# Search for a target effective electron mass in a set of crystals of space group C2/m

The aim is to find, among 11 crystals of space group C2/m, a crystal whose effective electron mass is 0.58 mₑ to within 0.01 mₑ. Candidates are calculated one after another using PBEsol in SIESTA. The table below lists the minimum direct gap of each candidate, taken from previous calculations.

```
candidate,minimum direct gap (eV)
Mg4ZnS5,2.1
Hf2In2O7,2.6
In4SiO8,1.2
Mg4ZnSe5,1.4
Ga2In2SiO8,1.6
Sc3GaN4,1.2
Na2LaYO4,4.0
K2WO4,4.8
NaCu3S2,0.4
Al2O3,4.8
MgSn2Pb3Te6,0.6
```

Earlier results for crystals of space group C2/m show that those with a larger minimum direct gap mostly also have a larger effective electron mass. This relation guides the choice of the next candidate. The first candidate is Hf2In2O7, with an effective electron mass of 0.47 mₑ. The last value being too low, Na2LaYO4 follows, with a larger minimum direct gap of 4.0 eV. It returns 0.45 mₑ. The value for Na2LaYO4 runs counter to the rule of thumb, moving away from the target. Minimum direct gap is therefore not the sole guide, and further candidates are considered. Being too low, the last result points to a larger minimum direct gap. K2WO4, with 4.8 eV, is calculated next and gives 0.58 mₑ. This candidate satisfies the target within the tolerance, which completes the search after three runs.